At which pressure does the linear thermal expansion coefficient at 300 K of Be (hcp) come to 11.3 ×10⁻⁶/K, within 0.2 ×10⁻⁶/K? This question is addressed by PET-OMAD-S calculations performed with UPET 0.3.1. The search is restricted to the discrete settings 0, 1.5, 3, 4.5 and 6 GPa.

A first run is performed at 0 GPa and gives 12.8 ×10⁻⁶/K. With the extreme setting yielding an excessive value in the first run, the remaining candidates all lie on a single side. The subsequent calculation at 3 GPa returns 9.9 ×10⁻⁶/K. The last two runs, joined by a straight line, indicate a setting of about 1.6 GPa. The nearest available choice is 1.5 GPa, returning 11.4 ×10⁻⁶/K. The result agrees with 11.3 ×10⁻⁶/K to within the tolerance, so the search ends here, after three runs in total.